# Search over strain along [001] under uniaxial stress for a target density of HfC (rock salt)

The aim was to find the strain along [001] under uniaxial stress that brings the density of HfC (rock salt) to 13.12 g/cm³, within 0.01 g/cm³. I calculated it with PBEsol in the unnamed code. The answer has to come from runs at -3, -2, -1 and 0 %, as I cannot run at any other setting.

I started at 0 %, which gives 12.94 g/cm³.
So far the value is too low. Since stretching a crystal usually lowers its density, I moved to -1 %, which gives 13.03 g/cm³.
A straight line through the last two runs reaches the target at about -2.0 %. The nearest setting available is -2 %, which gives 13.12 g/cm³.
The result meets the target of 13.12 g/cm³ within the tolerance, so the search ends after three runs.